Target: a density of 5.40 g/cm³ for Ca3HfTiO7 (I4mm), within 0.02 g/cm³. The setting to vary is the pressure. All runs use PBEsol in VASP. Settings are fixed in advance. They are 0, 4, 8, 12 and 16 GPa, and runs are possible at these only.

The opening run uses 4 GPa. It yields 5.06 g/cm³. The value so far is too low. It is known that pressure raises the density. The next setting is therefore 12 GPa. It gives 5.28 g/cm³. A straight line through the last two runs reaches the target at about 16.4 GPa. The nearest available setting is 16 GPa. It gives 5.39 g/cm³. This lies within the tolerance. The search took three runs.